For SrTe (rock salt), we look for the share of Te replaced by S that brings the density to 3.9 g/cm³, within 0.1 g/cm³. Each run uses r2SCAN in the unnamed plane-wave code. The settings we can actually compute are 0, 25, 50, 75 and 100 %, and that is the full list.

The first run, at 25 %, gives 4.5 g/cm³. That is too high, and one run doesn't tell us which way to go, so we try 50 % next, which gives 4.2 g/cm³. Fitting a straight line to the last two results, we land at roughly 75 %. The closest setting is 75 %, and there we get 3.9 g/cm³. At 75 % we get 3.9 g/cm³, which meets the target of 3.9 g/cm³, after three runs in all.

Below, the runs appear in the order we made them, each one as described above.

\begin{tabular}{lr}
\hline
share replaced (\%) & density (g/cm³) \\
\hline
25 & 4.5 \\
50 & 4.2 \\
75 & 3.9 \\
\hline
\end{tabular}